## Finding the share of Si replaced by Al at which TiSi2 (Cmcm) reaches a target density

For TiSi2 (Cmcm), the question was which share of Si replaced by Al would bring the density to 3.86 g/cm³, within 0.02 g/cm³. Runs with MACE-MPA-0 in MACE 0.3.16 were made to settle it. Runs could be carried out only at 0, 37.5, 50, 75 and 100 %, so the search was restricted to these settings.

At 0 %, the first calculation gave 4.02 g/cm³. With the first run at the end of the available range and its result too high, every remaining candidate lay on one side. We took 50 % next and obtained 3.80 g/cm³.

Drawing a straight line through the last two results, we estimated the target at about 36 %. We ran at 37.5 %, the nearest available setting, and obtained 3.86 g/cm³. With the result inside the tolerance around the target of 3.86 g/cm³, the search finished after three runs.

For reference, the runs were tabulated as follows, in the sequence in which they were performed.

```
share replaced (%),density (g/cm³)
0,4.02
50,3.80
37.5,3.86
```